At which thickness of a film with (0001) faces does the minimum direct gap of Ga2O3 (R-3c) come to 3.16 eV, within 0.02 eV? We answer this with calculations using PBEsol in VASP 6.6.1. Calculations were possible only at 6.7, 9, 11.2 and 13.5 Å.

We start at 13.5 Å, which gives 2.81 eV. With the first run at an extreme setting and its value too low, every remaining setting lies on one side of it. Of these, we take 9 Å next, and it gives 2.93 eV. The direction was right, the step too small. At 6.7 Å, further on, the result is 3.17 eV. That is close enough to the target of 3.16 eV, and the search stops after three runs.